**A target volume per atom among crystals of space group P2/m**

Which of 12 crystals of space group P2/m has a volume per atom of 11.7 Å³, within 0.6 Å³? To find out, we run MACE-MPA-0 calculations in MACE, one candidate per run. Each candidate comes with a known mean atomic mass:

```
candidate,mean atomic mass (u)
Li3AuB4C4,25.8
Cd4SiGeO8,48.5
Hf2TiTaN4,80.2
ZrNb5,92.6
Ti6CN5,30.8
Fe2CoPt,91.4
AlCdS2Cl,47.8
Sn4Te2SeS,105.1
SiGe2SnO8,35.0
Ga5InN6,45.6
Ni5Pd3,76.6
Ta3RhO8,64.5
```

Going by earlier results for crystals of space group P2/m, those whose mean atomic mass is higher mostly have a volume per atom that is larger. That steers the next pick. The first candidate is Ni5Pd3, and it gives 12.7 Å³. The result exceeds the target, and the search turns to a lower mean atomic mass. The choice is Ta3RhO8, at 64.5 u, which yields 12.1 Å³. So this is the crystal we were looking for.